Here we want to know what biaxial strain in the (0001) plane brings the mean nearest-neighbour distance of PtS2 (CdI2 type) to 2.390 Å, within a tolerance of 0.002 Å. Each step is a calculation with rev-vdW-DF2 using VASP 6.6.1. For this question, the allowed settings are -3.6, -2.4, -1.2 and 0 %. A run at any other setting is not possible.

The first calculation, at −2.4 %, gives 2.387 Å. So far the value is too low. Since stretching a crystal usually moves its atoms apart, the next setting should lie on the side this points to, so we try 0 %. It gives 2.404 Å.

The target lies between the results at −2.4 % and 0 %, so the next run is at −1.2 %, between the two. It gives 2.395 Å. At the end we have to accept that no setting fits. The target, 2.390 Å, falls between the results for the neighbouring settings −2.4 % and −1.2 %, and neither is within the tolerance. Closest is −2.4 %, at 2.387 Å. If we join the two results with a straight line, it crosses the target at about −1.9 %.